**Sc2AlGaO6 (P-6m2): mean nearest-neighbour distance as a function of strain along [0001] under uniaxial stress**

This entry seeks the strain along [0001] under uniaxial stress at which Sc2AlGaO6 (P-6m2) has a mean nearest-neighbour distance of 1.930 Å. A deviation of 0.001 Å is accepted. The runs use PBEsol in VASP. Runs are available only at the following settings: -1.6, -0.8, 0, +0.8 and +1.6 %.

Run one is at +0.8 %. It gives 1.944 Å. The value so far is too high. It is known that stretching a crystal usually moves its atoms apart. The next setting is chosen on the side this points to. That setting is -0.8 %. It gives 1.934 Å. By a linear estimate, the target lies near -1.44 %. The next run uses -1.6 %, which is nearest. It gives 1.930 Å. The tolerance is met. The search is complete after three runs.